Selecting a crystal by formation energy from among crystals of space group R3m that contain carbon

This workflow searches 10 crystals of space group R3m that contain carbon for a formation energy of −0.06 eV/atom, accepting results within 0.01 eV/atom. Each candidate is calculated in turn with PET-OMAD-S+D3(BJ) in UPET.

The mean atomic mass of each candidate is already known and is listed below.

\begin{tabular}{lr}
\hline
candidate & mean atomic mass (u) \\
\hline
TiSi3C4 & 22.52 \\
Si7SnC8 & 25.71 \\
ZrSi3C4 & 27.94 \\
Si4GeC5 & 24.50 \\
HfSiC2 & 57.65 \\
ZrSiC2 & 35.83 \\
Al2CS & 24.51 \\
HfSi3C4 & 38.85 \\
Si4SnC5 & 29.11 \\
ZrSi4C5 & 26.36 \\
\hline
\end{tabular}

Among crystals of space group R3m that contain carbon, a higher mean atomic mass has mostly gone with a higher formation energy in earlier results. The search uses this to decide which candidate to try. For the first candidate, Si4SnC5, the result is 0.00 eV/atom. As the value exceeds the target, a crystal with a lower mean atomic mass is chosen next. This is Al2CS, at 24.51 u, and the result is −0.48 eV/atom. Drawing a straight line through the two most recent results points to a mean atomic mass near 28.54 u. We therefore try ZrSi3C4 (27.94 u) and obtain −0.10 eV/atom. The search ends here without a match. On the basis of the results so far and the rule guiding the search, the wanted crystal should have a mean atomic mass between 27.94 u and 29.11 u, but none of the candidates not yet calculated falls in that range. The closest result was that of ZrSi3C4, at −0.10 eV/atom.